### Looking among films that contain selenium for a set electron affinity

The search covers 13 films that contain selenium, looking for an electron affinity of 3.103 eV give or take 0.080 eV. Each candidate is calculated in turn, with HSE06+D3(BJ) in VASP. The structures had been relaxed beforehand with PBEsol.

From earlier calculations, the candidates have the following values of band gap.

| candidate | crystal structure | film | band gap (eV) |
|---|---|---|---|
| ZnCd4Se2S3(100) | Imm2 | 6.2 Å | 2.749 |
| MgZn3SeS3(010) | Cm | 9.7 Å | 3.731 |
| Cd2HgSeS2(11-20) | P3m1 | 8.4 Å | 2.145 |
| BaSe(001) | rock salt | 13.1 Å | 2.699 |
| GaCuSe2(110) | I-42d | 5.9 Å | 1.463 |
| LiAsSe2(010) | Cc | 8.1 Å | 1.294 |
| ZnSe(10-10) | wurtzite | 10.3 Å | 2.846 |
| Zn5Se2S3(110) | – | 10 Å, Se at the surface | 3.251 |
| GaInSeS(100) | Pmn2_1 | 5.8 Å | 1.274 |
| Bi2SeO2(101) | I4/mmm | 7.4 Å | 2.524 |
| CdHgTeSe(11-20) | R3m | 6.7 Å | 1.688 |
| Mg4TeSe3(010) | Cm | 6.5 Å | 3.565 |
| Sn3Se2O4(001) | – | 8 Å, Se at the surface | 1.382 |

For films that contain selenium, earlier results link a larger band gap with a smaller electron affinity in most cases. That trend steers the choice of candidate.

1. First candidate: ZnSe(10-10). It gives 3.403 eV.
2. Since the value is too high, Zn5Se2S3(110) is chosen for its larger band gap of 3.251 eV. Its result is 3.064 eV.

This is the crystal in question, and the search ends.